The task: find the biaxial strain in the (0001) plane that gives Ta2VWN4 (P3m1) a density of 14.07 g/cm³, within 0.04 g/cm³. We use PET-OMat-S in UPET. Only the settings -3.6, -2.4, -1.2 and 0 % are available for a run, and the search stays within them.

The first run, at -2.4 %, gives 13.78 g/cm³.

So far the value is too low. We know that stretching a crystal usually lowers its density. This points to -3.6 % as the next setting, and it yields 14.05 g/cm³. The search ends here, since the result matches 14.07 g/cm³ within the tolerance.